The task is to find, among 13 crystals of four elements, a crystal whose bulk modulus is 84.5 GPa, with a tolerance of 3.0 GPa. Each candidate is calculated in turn using PET-OMat-S+D3(BJ) in UPET.

For each candidate, the mean nearest-neighbour distance is already known from previous calculations. These values are collected below.

| candidate | mean nearest-neighbour distance (Å) |
|---|---|
| Y2VAlO7 (Cm) | 1.8378 |
| W2Mo2Te3Se5 (P3m1) | 2.5823 |
| Bi2Sb2Te3Se3 (Pm) | 2.9052 |
| CsRbMgSe2 (P-4m2) | 3.0100 |
| AlGa4InSb6 (R3) | 2.6702 |
| In8Te4Se3S (P3m1) | 2.7398 |
| Bi2Sb2Se3S3 (R3m) | 2.7827 |
| LiGa2AgS4 (I-42m) | 2.3332 |
| Cs2GePbI6 (Fm-3m) | 3.2424 |
| CsSrI2Cl (Pm) | 3.1483 |
| BaTa2Nb2O11 (R-3m) | 1.9369 |
| CdHgBr2Cl2 (P2_1/m) | 2.7051 |
| Mg2Cd2HgTe5 (C2) | 2.7889 |

Earlier results for crystals of four elements show that those with a larger mean nearest-neighbour distance mostly have a lower bulk modulus. This guides the choice of the next candidate. The first candidate is AlGa4InSb6, whose bulk modulus comes out as 48.4 GPa. As the result lies below the target, the next choice is LiGa2AgS4, with a smaller mean nearest-neighbour distance of 2.3332 Å. It gives 59.9 GPa. That is too low, so the next candidate is a crystal with a smaller mean nearest-neighbour distance: BaTa2Nb2O11, whose mean nearest-neighbour distance is 1.9369 Å. It gives 85.3 GPa. This crystal meets the requirement, and the search is complete.